Among 10 crystals that contain boron, we seek one with a formation energy of -0.654 eV/atom, allowing a deviation of 0.050 eV/atom. Each candidate is calculated separately with rVV10, using the unnamed plane-wave code. Earlier calculations give the mean nearest-neighbour distance of each candidate, and these values are listed in the following table.

\begin{tabular}{lr}
\hline
candidate & mean nearest-neighbour distance (Å) \\
\hline
InBSbN (Cm) & 1.8665 \\
AlB2N3 (Amm2) & 1.5000 \\
InBN2 (Pmma) & 1.6133 \\
AlB2As3 (P3m1) & 2.2138 \\
CrBN2 (P-6m2) & 1.6679 \\
BN (P6\_3/mmc) & 1.4525 \\
ScB2N3 (R32) & 1.5620 \\
Al5BAsN5 (P3m1) & 1.8818 \\
NaHgB2C2 (P-3m1) & 1.9879 \\
B2PN (P-6m2) & 1.6920 \\
\hline
\end{tabular}

The choice of candidates followed a trend seen in earlier results for crystals that contain boron, where a larger mean nearest-neighbour distance mostly comes with a higher formation energy.

For ScB2N3, the first crystal tried, the result is -0.917 eV/atom. Being below the target, this calls for a larger mean nearest-neighbour distance. The next candidate is therefore CrBN2, whose mean nearest-neighbour distance of 1.6679 Å leads to 0.057 eV/atom. The last two results, joined by a straight line, point to a mean nearest-neighbour distance of about 1.5906 Å. Since InBN2 comes nearest among those left, with 1.6133 Å, it is calculated next and gives 0.035 eV/atom. The search therefore closed without finding a suitable crystal. Both the rule that guided it and the values obtained so far suggest a mean nearest-neighbour distance between 1.5620 Å and 1.6133 Å, yet none of the candidates still untried lies within those bounds. The value for ScB2N3, -0.917 eV/atom, was the closest one reached.